# Screening crystals of space group Amm2 that contain fluorine for a required minimum direct gap

Using PBEsol in VASP, we calculate the minimum direct gap of 9 crystals of space group Amm2 that contain fluorine one by one until we find a value within 0.20 eV of 6.85 eV.

The table below lists the volume per atom of each candidate, taken from earlier calculations.

\begin{tabular}{lr}
\hline
candidate & volume per atom (Å³) \\
\hline
NaLiMg2F6 & 10.47 \\
TaTlF8 & 13.74 \\
VTlF8 & 13.52 \\
NaLiB2F8 & 11.35 \\
NbAlF8 & 14.22 \\
Mg4H7F & 10.17 \\
NbTlF8 & 13.74 \\
ScNbF8 & 11.92 \\
TlSbF8 & 13.79 \\
\hline
\end{tabular}

For crystals of space group Amm2 that contain fluorine, previous results indicate that the minimum direct gap mostly falls as the volume per atom rises: a larger volume per atom tends to mean a smaller minimum direct gap. The choice of candidate follows this trend. Run 1: NbAlF8, giving 4.31 eV. The result falls short, so we pick ScNbF8, with a smaller volume per atom of 11.92 Å³. Its result is 4.20 eV. The result for ScNbF8 moved away from the target, against the rule of thumb, so volume per atom is not all that counts. The search continues. Since the value is too low, the next choice is NaLiMg2F6, whose volume per atom of 10.47 Å³ is smaller. It yields 6.91 eV. That result is within the tolerance, so this crystal is the one sought.